# Finding the strain along [100] under uniaxial stress that gives ZrHf2TiO8 (P-42m) the wanted density

For ZrHf2TiO8 (P-42m), I look for the strain along [100] under uniaxial stress that brings the density to 7.865 g/cm³, with a tolerance of 0.005 g/cm³. Each run is a PBE calculation in VASP 6.6.1. I can only run the calculation at the following settings: -1.6, -0.8, 0, +0.8 and +1.6 %.

My first run is at 0 %. The result is 7.890 g/cm³. My result is too high at this point. Since stretching a crystal usually lowers its density, the next setting should be +0.8 %. It gives 7.864 g/cm³. This is within the tolerance, so the search ends here. To hit 7.865 g/cm³ exactly, interpolation between the runs points to about +0.769 %.